The task was to find the strain along [010] under uniaxial stress at which the mean nearest-neighbour distance of AlGaInN3 (Cc) reached 1.965 Å, within 0.001 Å. This was answered with calculations using PBE in VASP. Only the settings -0.8, 0, +0.8 and +1.6 % were accessible to the calculations.

We started at 0 %, which gave 1.960 Å.

So far the value had been too low. It is established that stretching a crystal usually moves its atoms apart, so +0.8 % was chosen for the next run, and it gave 1.963 Å.

From the last two runs, a linear estimate placed the target near +1.33 %. We used the closest available setting, +1.6 %, and obtained 1.966 Å.

This met the requirement, and no further runs were made.